I now ask what pressure brings the mean nearest-neighbour distance of BaCl2 (fluorite) to 3.0419 Å, allowing a tolerance of 0.0060 Å. To find out, I carried out a series of LDA calculations in ABINIT. Calculations are available only at the following settings: 0, 2, 4 and 6 GPa.

A first calculation at 4 GPa yields 3.0054 Å. The search has so far produced a value that is too low. As pressure usually brings the atoms closer together, the setting to try next is 0 GPa. Its result is 3.0921 Å.

A linear estimate from the last two results places the target near 2.3 GPa. I therefore ran at 2 GPa, the closest setting available, which gives 3.0445 Å. This lies within the tolerance of the target, so I end the search here, after three runs.